Using PBE in CP2K, we search for the biaxial strain in the (0001) plane at which the maximum zone-centre phonon frequency without LO shift of Pb2SeS (R-3m) equals 179.71 cm⁻¹, give or take 0.40 cm⁻¹. Calculations are available only at -1.5, -0.75, 0, +0.75 and +1.5 %, so the answer has to be one of these settings.

The search opens with a run at 0 %, which gives 181.68 cm⁻¹.

This is too high, and a single run does not tell us which way to move, so a second run is made at -1.5 %. It gives 185.63 cm⁻¹.

A straight line through the last two runs reaches the target at about +0.75 %. The nearest available setting is +0.75 %, which gives 179.60 cm⁻¹.

Since this is within the tolerance of the target value, the search is complete after three runs.

The runs described above are listed below in the order in which they were carried out.

```
strain (%)	max. phonon at Γ, no LO shift (cm⁻¹)
0	181.68
-1.5	185.63
0.75	179.60
```